This section determines the share of Se replaced by S that gives ZnSe (wurtzite) a band gap of 3.802 eV, within 0.070 eV, from GLLB-SC calculations in GPAW. The crystal structures come from a prior relaxation with PBEsol. The available settings are limited to 0, 25, 50, 75 and 100 %.

The search begins at 50 %, which gives 2.933 eV. This is too low, and a single run does not show which way to go, so we add a run at 0 %. It gives 2.412 eV. Reversing direction, we calculate at 100 % and find 3.825 eV. The search therefore ends after three runs, since the result falls within the tolerance. By interpolation, the value would equal 3.802 eV at approximately 98.7 %.

We summarize all of these runs in the table below, listed in the order in which they ran.

```
share replaced (%)  band gap (eV)
50                          2.933
0                           2.412
100                         3.825
```